The task: find the share of As replaced by Sb at which Ga2InAs2P (Imm2) has a lattice parameter a of 7.21 Å, give or take 0.02 Å. Calculations with PBEsol, run in VASP 6.6.1, will answer it. Before you choose, check which settings are available. The calculations exist only for 0, 25, 50, 75 and 100 %.

To begin, a run at 0 % yields 7.03 Å.
Because we started at an extreme setting and the result was too low, there is only one direction left to go. Next comes 25 %, which gives 7.12 Å.
Using a straight line through the two latest results, the estimate is about 50 %. The closest setting we can use is 50 %, and it yields 7.21 Å.
This result is close enough to the target of 7.21 Å, and the search stops here after three runs.